The aim is to find, among 9 crystals that contain gallium, one with a band gap of 1.0 eV to within 0.1 eV. Each candidate is calculated in turn with PW91 in Quantum ESPRESSO 7.5. The crystal structures had been relaxed with LDA before these calculations. The mean atomic masses of the candidates, known in advance, are:

```
candidate     structure  mean atomic mass (u)
Sc3GaO6              R3                    30
AlGa3As3P            Pm                    61
Sc2Al3GaN6         P3m1                    27
Ga3InAs3P            Pm                    72
TiNbGa2            Pmmm                    70
AlGa6InAs6P2         Cm                    67
Y2Al3GaN6          P3m1                    34
Al3GaIn2N6         P3m1                    39
GaIn3O6              R3                    51
```

Earlier results for crystals that contain gallium show that those with a higher mean atomic mass mostly have a smaller band gap. This guides the choice of candidates.

The first candidate is TiNbGa2, and its band gap comes out as 0.0 eV.

The value is short of the target, so we pick AlGa3As3P, whose mean atomic mass is lower at 61 u. The calculation gives 1.0 eV.

With this, the crystal that was looked for is found.